## Finding the pressure that gives CuPd (CsCl type) a chosen volume per atom

Here the pressure serves as the setting to be tuned. The goal is a volume per atom of 11.83 Å³ for CuPd (CsCl type), within 0.04 Å³, as calculated with LDA in GPAW 26.7.0. The available runs cover the settings 0, 4, 8, 12 and 16 GPa. No other setting can be run.

Starting at 0 GPa, the calculation returns 12.63 Å³. It is known that pressure lowers the volume per atom. With the current value too high, this fixes the side on which the next setting lies. The run at 8 GPa gave 12.19 Å³.

Following a straight line through the two latest results, the target should lie near 14.5 GPa. The run is made at 16 GPa and yields 11.82 Å³. With this result, the target of 11.83 Å³ is met within the tolerance. The search is complete.